This search seeks the biaxial strain in the (0001) plane at which the Fermi velocity of HfWSiC (R3m) equals 4.07 ×10⁵ m/s within 0.01 ×10⁵ m/s, computed with rSCAN in VASP 6.6.1. The underlying crystal structures were obtained by relaxation with PBEsol. The accessible settings are restricted to -3, -2, -1 and 0 %.

The run at -3 % returns 4.29 ×10⁵ m/s.

An end setting was tried first, and its result exceeded the target. Settings on one side are left, so -2 % is run next, yielding 4.18 ×10⁵ m/s.

Linear estimation puts the target at about -1.0 %. The nearest setting available is -1 %, giving 4.12 ×10⁵ m/s.

The last two results, joined by a straight line, meet the target near -0.2 %. At 0 %, the closest available setting, the value is 4.07 ×10⁵ m/s.

This satisfies the tolerance, and the search is complete after four runs.